### Finding a crystal with a chosen density among crystals of space group C2/m that contain arsenic

I look for a density of 7.99 g/cm³, within 0.10 g/cm³, among 9 crystals of space group C2/m that contain arsenic. Each candidate is calculated separately with PBEsol in CP2K. I already have the mean atomic mass for each candidate. It is listed here:

| candidate | mean atomic mass (u) |
|---|---|
| Mo2As3 | 83.3 |
| Bi4AsBrO4 | 105.5 |
| Ta2As3 | 117.3 |
| WAs2 | 111.2 |
| Mg2As2O7 | 28.2 |
| LaFe2Ir2As12 | 90.2 |
| TaAs2 | 110.3 |
| W2As3 | 118.5 |
| Nb2As3 | 82.1 |

Among crystals of space group C2/m that contain arsenic, a higher mean atomic mass has mostly gone with a higher density in earlier results. This guides my choice.

LaFe2Ir2As12 comes first. It gives 8.40 g/cm³. That is above the target. Next is Mo2As3, with a lower mean atomic mass of 83.3 u. Result: 7.98 g/cm³. This is the crystal I was looking for.